At which biaxial strain in the (001) plane does the band gap of Ga3InCu4O8 (C2/m) equal 1.00 eV, within 0.01 eV? Calculations with LDA in the unnamed code settle it. Settings are fixed in advance. They are -1.6, -0.8, 0, +0.8 and +1.6 %, and runs are possible at these only.

First run: at 0 %, the value is 0.91 eV. Too low so far. To find the direction, the next run is at −0.8 %. The result is 0.95 eV.

The last two runs define a straight line. It meets the target near −1.80 %. The run is made at −1.6 %, the nearest setting, and gives 0.99 eV. That is close enough to 1.00 eV. No further runs are needed.